A crystal with the chosen ionisation energy among films that contain oxygen

The question is which of 12 films that contain oxygen has an ionisation energy of 5.218 eV, within 0.100 eV. The ionisation energy is calculated for one candidate at a time with r2SCAN in the unnamed plane-wave code.

The mean nearest-neighbour distance of each candidate is known from earlier calculations and is listed below.

```
candidate         crystal structure    film  mean nearest-neighbour distance (Å)
CeO2(100)                  I4_1/amd   8.5 Å                                 2.15
TeO2(100)                P2_12_12_1   8.6 Å                                 1.87
HfO2(100)                  P4_2/nmc   7.1 Å                                 2.01
MgHfIn2O6(11-20)              P-3m1   3.5 Å                                 2.03
Sr2TiO4(100)                 I4/mmm   9.7 Å                                 2.09
TiO2(001)                      Pnma  13.5 Å                                 1.83
ThGeO4(001)                  I4_1/a   5.7 Å                                 1.86
ZnMoO4(110)                    P2/c  10.8 Å                                 1.82
La2MgHfO6(11-20)                R-3   5.7 Å                                 2.06
LiSiNO(100)                  Pca2_1  13.1 Å                                 1.69
Sr3SiO(001)                    Pnma   3.5 Å                                 2.58
ZnGeO3(100)                    Pnma  10.1 Å                                 1.87
```

The choice is guided by earlier results for films that contain oxygen. In these, crystals with a larger mean nearest-neighbour distance mostly have a lower ionisation energy. First candidate: TiO2(001), with an ionisation energy of 6.907 eV. Since the value is too high, a larger mean nearest-neighbour distance is needed. Sr2TiO4(100) has 2.09 Å and gives 4.121 eV. The last two results, on a straight line, call for a mean nearest-neighbour distance near 1.99 Å. HfO2(100) comes closest with 2.01 Å and gives 6.131 eV. A linear estimate from the last two results gives a mean nearest-neighbour distance of about 2.05 Å. The closest remaining candidate is La2MgHfO6(11-20) (2.06 Å). Its result is 5.739 eV. Summary after four runs: the search found no crystal. With 5.218 eV as the target, the search rule and the results in hand place the wanted mean nearest-neighbour distance between 2.06 Å and 2.09 Å, and no remaining candidate has a value there. The closest result was 5.739 eV, for La2MgHfO6(11-20).